# The biaxial strain in the (001) plane at which FeNi3 (Cu3Au type) reaches the wanted volume per atom

The aim was a volume per atom of 11.06 Å³ for FeNi3 (Cu3Au type), within 0.01 Å³, by adjusting the biaxial strain in the (001) plane. All runs were MACE-MPA-0 calculations in MACE. The set-up only allows runs at -1, 0, +1 and +2 %, so I can't check any intermediate values.

I started at 0 %, which gave 11.16 Å³.

So far the value had come out too high. As stretching a crystal usually gives it more volume, the sensible next step was −1 %, and that run gave 11.06 Å³.

That falls within the tolerance, so no further runs were needed.